The minimum direct gap of SrTe (rock salt) should come to 3.143 eV (tolerance 0.010 eV). The pressure is varied, and each setting is calculated with HSE06 in VASP 6.6.1. The crystal structures were relaxed beforehand with PBEsol. The available settings are 0, 0.5, 1 and 2 GPa, and no others can be run.

The first setting tried is 0 GPa, which gives 3.231 eV. First run used the outermost setting, and the value was too high. That leaves settings on one side only. Next: 1 GPa, which gives 3.173 eV.

Straight-line estimate: 1.52 GPa. The run at 2 GPa, nearest to it, yields 3.116 eV. Search ends without a match. 1 GPa and 2 GPa are adjacent settings, and 3.143 eV falls between their results. Neither is within the tolerance. The nearer one is 2 GPa, with 3.116 eV. Linear interpolation puts the target at about 1.53 GPa.

Each run from the steps above appears here in sequence.

| pressure (GPa) | minimum direct gap (eV) |
|---|---|
| 0 | 3.231 |
| 1 | 3.173 |
| 2 | 3.116 |